Search among crystals that contain germanium for a given shear modulus

A shear modulus of 151.41 GPa, with a tolerance of 5.00 GPa, is to be found among 12 crystals that contain germanium. Each candidate is calculated separately with PBE+D3 in CP2K 2026.2. Earlier calculations provide mean nearest-neighbour distance for all candidates, as summarised below.

```json
[
  {"candidate": "ZnGeN2", "structure": "R3m", "mean nearest-neighbour distance (Å)": 1.89},
  {"candidate": "Ge5Pb", "structure": "C2/m", "mean nearest-neighbour distance (Å)": 2.54},
  {"candidate": "Al2GePbI2", "structure": "P3m1", "mean nearest-neighbour distance (Å)": 2.86},
  {"candidate": "GeSeS", "structure": "P3m1", "mean nearest-neighbour distance (Å)": 2.50},
  {"candidate": "GeC", "structure": "zinc blende", "mean nearest-neighbour distance (Å)": 1.99},
  {"candidate": "GeSn2Sb", "structure": "Cm", "mean nearest-neighbour distance (Å)": 2.86},
  {"candidate": "SiGeO4", "structure": "Pmmm", "mean nearest-neighbour distance (Å)": 1.83},
  {"candidate": "GeSn3C2", "structure": "Imm2", "mean nearest-neighbour distance (Å)": 2.29},
  {"candidate": "SiGe2SnO8", "structure": "Pmmm", "mean nearest-neighbour distance (Å)": 1.88},
  {"candidate": "GaGeSn2", "structure": "Cm", "mean nearest-neighbour distance (Å)": 2.77},
  {"candidate": "Ge9Sn", "structure": "Imm2", "mean nearest-neighbour distance (Å)": 2.51},
  {"candidate": "GePb3C2", "structure": "Imm2", "mean nearest-neighbour distance (Å)": 2.40}
]
```

Among crystals that contain germanium, shear modulus mostly falls as mean nearest-neighbour distance rises according to earlier results. This trend was used to pick the next candidate.

A first calculation for GeSn2Sb yields 20.59 GPa.

As the result is below the target, ZnGeN2 was chosen next for its smaller mean nearest-neighbour distance (1.89 Å). This gives 71.79 GPa.

The value is too low. A candidate with a smaller mean nearest-neighbour distance, SiGeO4 at 1.83 Å, was calculated next and yields 153.89 GPa.

This crystal is thus the one that was sought, found after three runs.